## Finding the biaxial strain in the (0001) plane that gives Ca3LiMgB3N6 (R-3m) the right minimum direct gap

At what biaxial strain in the (0001) plane does Ca3LiMgB3N6 (R-3m) arrive at a minimum direct gap of 2.49 eV, give or take 0.01 eV? The search below answers this with PBEsol calculations in the unnamed code. Because runs can only be performed at 0, +1.2, +2.4 and +3.6 %, the question comes down to choosing among these settings.

Starting at 0 %, the calculation returns 2.68 eV. The search began at the edge of the range, where the result turned out too high. That narrowed the options to settings on one side only, and the following run, with +1.2 %, gives 2.62 eV.

A linear estimate from the last two runs points to roughly +3.8 %, so the next run uses the nearest available setting, +3.6 %, and yields 2.49 eV. This is within the tolerance of the target value, so no further runs are needed.